At what biaxial strain in the (11-20) plane does InAs (wurtzite) reach a maximum zone-centre phonon frequency without LO shift of 224.1 cm⁻¹, to within 0.8 cm⁻¹? I run LDA calculations in VASP 6.6.1 to answer that. Keep in mind that the setup allows -2.4, -1.2, 0, +1.2 and +2.4 % and nothing else.

The first run, at 0 %, gives 216.2 cm⁻¹. That is too low, and one run does not tell me which way to go, so I make a second run at -2.4 %. It gives 224.2 cm⁻¹. This lies within the tolerance, so I stop the search. Interpolating between the results, I estimate exactly 224.1 cm⁻¹ at about -2.37 %.